The question is which of 11 point defects in crystals that contain sulfur has a change in volume per atom of -1.040 %, to within 0.100 %. The change in volume per atom is calculated for one candidate at a time with PBE+D3(BJ) in VASP. The table below gives the distance to the site's neighbours of every candidate, taken from earlier calculations.

| candidate | crystal structure | defect | mean distance to neighbours (Å) |
|---|---|---|---|
| W2SeS3 | Pmn2_1 | As-doped, cell of 24 atoms | 2.54 |
| TaWSe3S | P3m1 | Sb-doped, cell of 24 atoms | 2.74 |
| Mo2TeSe2S | P3m1 | 25% V | 2.43 |
| Pt2TeS3 | P3m1 | Cl-doped, cell of 24 atoms | 2.61 |
| TaMo3Se3S5 | Pm | 10% Cl | 2.49 |
| PtSeS | P3m1 | Al-doped, cell of 24 atoms | 2.52 |
| Sn4Se5S3 | Cm | 25% Bi | 2.84 |
| TaNbSe3S | P3m1 | Cl-doped, cell of 36 atoms | 2.54 |
| TaMoSe2S2 | P-6m2 | P-doped, −3% biaxial strain in the (0001) plane, cell of 24 atoms | 2.43 |
| MoSnSe2S2 | P3m1 | Sb-doped, cell of 24 atoms | 2.77 |
| Pt5Te2Se3S5 | Cm | 20% Bi | 2.93 |

Previous results suggest that, for point defects in crystals that contain sulfur, the change in volume per atom is mostly larger where the distance to the site's neighbours is larger. Candidates are picked with this in mind.

We begin with TaMo3Se3S5 with 10% Cl. Its change in volume per atom is calculated as 0.121 %.

That is too high, so a crystal with a smaller distance to the site's neighbours is next: Mo2TeSe2S with 25% V, whose distance to the site's neighbours is 2.43 Å. It gives -1.019 %.

That matches the target of -1.040 %. Search closed after two runs.